A search was made among 11 crystals that contain carbon for an elastic constant C13 of 19 GPa, within 4 GPa, with each candidate calculated in turn using r2SCAN+D3(BJ) in the unnamed plane-wave code.

Earlier calculations had already provided the volume per atom for each candidate, as shown below.

| candidate | structure | volume per atom (Å³) |
|---|---|---|
| TiNbAsC | P4/mmm | 14.03 |
| TeCO | R3m | 27.46 |
| TiNbPC | P4/mmm | 13.08 |
| CuH12C4N20Cl2 | P4nc | 9.94 |
| CuH12C4N20F2 | P4nc | 8.93 |
| SeCO | R3m | 23.05 |
| CS2 | rutile | 26.93 |
| CuH12C4Br2N20 | P4nc | 10.62 |
| Se2C | rutile | 30.75 |
| TaNbC2 | P4/mmm | 11.07 |
| TiNbCN | P4/mmm | 10.33 |

Among crystals that contain carbon, a larger volume per atom had been found mostly to go with a lower elastic constant C13 in earlier results. The search made use of this trend.

Starting with CuH12C4Br2N20, the calculation gave 10 GPa. To raise the result, a candidate with a smaller volume per atom was selected, namely CuH12C4N20Cl2 (9.94 Å³). It gave 13 GPa. The value lay below the target, so the search moved to a smaller volume per atom. For CuH12C4N20F2, with 8.93 Å³, the calculation gave 16 GPa. This crystal satisfied the requirement of 19 GPa, and the search closed after three runs.